Which of 13 crystals of three elements has an electronic permittivity of 5.981, within 0.200? We answer this by calculating one candidate at a time with PBEsol in the unnamed code. Previous calculations provide the band gap of all candidates, and we summarise them in the table that follows.

```
candidate  structure  band gap (eV)
Sr3Ta2O8        R-3m            4.1
MgCdTe2        P-4m2            1.4
CaHfF6         Fm-3m            7.5
WTeO6            R-3            1.9
ZrHfO4        I4_1/a            4.3
MgCdTe2       Pmc2_1            1.5
Li2CO3          C2/m            4.5
MgHfF6           R-3            7.6
ZrHfO4        P4/mmm            3.3
LiH2N           Fddd            3.2
CaMg2Sb2       P-3m1            0.7
MgSiN2         I-42d            3.4
CsSnBr3         Pnma            2.2
```

The choice is guided by earlier results for crystals of three elements. In those, crystals with a larger band gap mostly show a lower electronic permittivity. For MgCdTe2 (Pmc2_1), the first candidate, the electronic permittivity is 6.837. Since we are above the target, we move to a larger band gap. WTeO6, at 1.9 eV, gives 6.049. The search is complete: this is the crystal we were after, found after two runs.